**Biaxial strain in the (001) plane as a route to a target density in NbCu3Se4 (P-43m)**

For NbCu3Se4 (P-43m), we seek the biaxial strain in the (001) plane at which the density comes to 5.865 g/cm³ within 0.020 g/cm³, using PET-MAD-S 1.6 calculations in UPET. Calculations are available only at -4.5, -3, -1.5 and 0 %, so the answer must be chosen from these settings.

A first calculation at 0 % yields 5.460 g/cm³. It is known that stretching a crystal usually lowers its density. The present value is too low, so the search moves to -1.5 % and obtains 5.594 g/cm³. The last two points, joined by a straight line, meet the target at roughly -4.5 %. The closest available setting is -4.5 %, with a result of 5.873 g/cm³. The result is within the tolerance, which ends the search after three runs.

The table below lists all runs described above, in the order in which they were performed.

```
strain (%)  density (g/cm³)
0                     5.460
-1.5                  5.594
-4.5                  5.873
```